Among 9 crystals that contain oxygen, one with a shear modulus of 37 GPa (tolerance 3 GPa) is wanted. Candidates are calculated singly with PET-OMat-S in UPET.

Known values of volume per atom from earlier calculations are collected here for all candidates.

| candidate | structure | volume per atom (Å³) |
|---|---|---|
| TaIrO4 | P2_1/c | 11.64 |
| Hf2TiVO8 | Pm | 18.75 |
| V2Mn2O7 | C2/m | 13.33 |
| Ti2TaVO8 | Pmmm | 11.14 |
| BPO4 | I-4 | 11.00 |
| CdCo2O3 | P3m1 | 13.72 |
| Ta2PdO6 | P4_2/mnm | 12.41 |
| Li8NbO6 | R-3 | 8.90 |
| NbV3O8 | P2/m | 11.04 |

For crystals that contain oxygen, earlier results link a larger volume per atom to a lower shear modulus in most cases. This trend guides which candidate is tried next. We start with Ti2TaVO8. Its shear modulus comes out as 84 GPa. That is too high, so a crystal with a larger volume per atom comes next: CdCo2O3, with a volume per atom of 13.72 Å³. It gives 24 GPa. A linear estimate from the last two results points to a volume per atom near 13.16 Å³. The closest remaining candidate is V2Mn2O7, at 13.33 Å³, with a result of 29 GPa. Too low. The next candidate, Ta2PdO6, has a smaller volume per atom of 12.41 Å³ and gives 70 GPa. No untried candidate has a volume per atom between 12.41 Å³ and 13.33 Å³, which is where the results and the search rule place the wanted crystal. The search therefore stops after four runs. Of all results, the one for V2Mn2O7 came closest, at 29 GPa.